Calculations with PBEsol in GPAW 26.7.0 were made for one candidate after another, to find among 11 crystals of space group Cmmm one with a maximum zone-centre phonon frequency without LO shift of 395 cm⁻¹ within 20 cm⁻¹.

Before the search, the mean nearest-neighbour distance of each candidate was known from earlier calculations. The values were these.

| candidate | mean nearest-neighbour distance (Å) |
|---|---|
| Si3GeO8 | 1.789 |
| TiSiO4 | 1.831 |
| Ta2O5 | 1.937 |
| ZrSiO4 | 1.857 |
| NbBiO4 | 2.032 |
| HfSi3O8 | 1.820 |
| NbW2MoSi8 | 2.614 |
| GeTeO4 | 1.962 |
| Mg3FeF8 | 1.993 |
| KAl2TlCl8 | 2.505 |
| ZnCoF4 | 2.011 |

For crystals of space group Cmmm, earlier results showed that the maximum zone-centre phonon frequency without LO shift was mostly lower where the mean nearest-neighbour distance was larger. The search made use of this.

The search started with ZnCoF4, for which the result was 505 cm⁻¹.

The result exceeded the target, and NbBiO4, whose mean nearest-neighbour distance was 2.032 Å, was chosen for its larger mean nearest-neighbour distance. It gave 726 cm⁻¹.

Against the rule of thumb, the result for NbBiO4 lay further from the target than before. The mean nearest-neighbour distance thus did not account for everything, and the search proceeded. Since the value was above the target, the search moved to a larger mean nearest-neighbour distance with KAl2TlCl8, at 2.505 Å, which gave 388 cm⁻¹.

This crystal met the tolerance, and the search stopped after three runs.